# Share of F replaced by H needed for a chosen mean nearest-neighbour distance in K3TeF (Pm-3m)

Question: at which share of F replaced by H does the mean nearest-neighbour distance of K3TeF (Pm-3m) reach 2.86 Å, within 0.01 Å? We answer this with PBEsol calculations in GPAW. Runs can be done at 0, 33.3, 66.7 and 100 % and nowhere else. Any answer has to come from one of these settings.

The first run, at 0 %, gives 2.82 Å. Run one sat at the edge of the available settings. The value it gave was too low. So the search can only move one way from here. Next up is 33.3 %, which gives 2.83 Å. Not far enough yet. Continuing in the same direction, we try 66.7 %. This gives 2.84 Å. The direction was right, but the step was too small. The next run is at 100 %, and it gives 2.86 Å. That is close enough to 2.86 Å. We stop after four runs.